**Looking through crystals that contain aluminium for the right minimum direct gap**

Among 11 crystals that contain aluminium, I looked for one with a minimum direct gap of 0.947 eV, within 0.100 eV, calculating one at a time with PBE in FLEUR. The crystal structures were relaxed with LDA before these calculations.

The mean atomic mass was already known for every candidate, as listed below.

| candidate | structure | mean atomic mass (u) |
|---|---|---|
| La2LuAlO6 | R-3 | 58 |
| LaScAlBiO6 | R3 | 52 |
| AlInAs2 | R3m | 73 |
| Al2InP3 | P3m1 | 44 |
| AlInCu2O4 | C2/m | 42 |
| Al2InAs3 | P3m1 | 66 |
| Ca2TaAlO6 | I4/m | 38 |
| Al2InN3 | P3m1 | 35 |
| GaAlN2 | P3m1 | 31 |
| Al2InSb3 | P3m1 | 89 |
| ScAl4GaN6 | P3m1 | 26 |

To choose, I relied on what earlier results show for crystals that contain aluminium: where the mean atomic mass is higher, the minimum direct gap is mostly smaller. ScAl4GaN6 came first and gave 3.109 eV. With the result too high, La2LuAlO6 came next because of its higher mean atomic mass (58 u). It gave 4.211 eV. Contrary to the rule of thumb, La2LuAlO6 ended up further from the target, so other things besides the mean atomic mass matter too. To bring the value down, I chose Al2InSb3, with a higher mean atomic mass of 89 u, and it gave 0.848 eV. That puts it within the tolerance, so I stopped the search with this crystal.